We calculate the volume per atom of 15 crystals that contain hafnium one by one with PBE in the unnamed plane-wave code until one lands within 0.70 Å³ of 11.45 Å³.

The mean atomic mass is known beforehand for each candidate:

| candidate | structure | mean atomic mass (u) |
|---|---|---|
| HfN | P-3m1 | 96 |
| Hf3SnS4 | R-3m | 98 |
| Hf2B2O | Immm | 79 |
| Hf3C4 | P1 | 83 |
| HfMoTe5 | F-43m | 130 |
| HfAu3Sb | Pm-3m | 178 |
| Hf2H3 | P6/mmm | 72 |
| HfH3Cl | Cmcm | 43 |
| Ba2Hf2O | P-3m1 | 130 |
| BaHf3H2 | P4/mmm | 112 |
| Hf3MoSi | Pmmm | 132 |
| HfMoTe6 | P312 | 130 |
| Hf4F3 | P-3m1 | 110 |
| HfW | P4/mmm | 181 |
| Hf3F2 | Pm-3m | 115 |

Earlier results for crystals that contain hafnium show that a higher mean atomic mass mostly goes with a larger volume per atom. This guides the choice of the next candidate. We start with HfMoTe6, which gives 29.66 Å³. Too high. The next choice is Hf2H3, with a lower mean atomic mass of 72 u, and it returns 11.55 Å³. This crystal fits the target of 11.45 Å³, and the search stops here.